Goal: a density of 2.92 g/cm³, within 0.10 g/cm³, among 14 crystals of space group Pmm2 that contain chlorine. One candidate per run, calculated with PBE in VASP. Candidates and their known mean atomic mass:

```
candidate	mean atomic mass (u)
ZrHClO	35.92
Ag2Hg2BrCl3	100.40
CaMgAsCl	43.69
Ca2Cd2AsPCl2	60.22
Li2AsH2Cl	21.04
SrHgPCl	88.66
Na2Ag2BrCl3	56.00
SrCdPCl	66.61
CaCdPCl	54.73
MgCuPCl	38.57
Cs2Pb2I3Cl3	116.73
MgCdPCl	50.78
CdHgPCl	94.86
Cu2Ag2BrCl3	66.14
```

For crystals of space group Pmm2 that contain chlorine, the density is mostly higher where the mean atomic mass is higher, according to earlier results. The next candidate is chosen on this basis.

Run 1: Cs2Pb2I3Cl3, giving 4.28 g/cm³. Next, with a lower mean atomic mass: SrHgPCl (88.66 u), giving 5.00 g/cm³. The step to SrHgPCl led away from the target, which shows that mean atomic mass is only a rough guide. The search proceeds. To lower the result, MgCuPCl is tried, with a lower mean atomic mass of 38.57 u. It gives 2.81 g/cm³. The last two results give a linear estimate of about 41.09 u for the mean atomic mass, so CaMgAsCl, at 43.69 u, is next. It gives 2.93 g/cm³. The search stops here, since this crystal matches 2.92 g/cm³.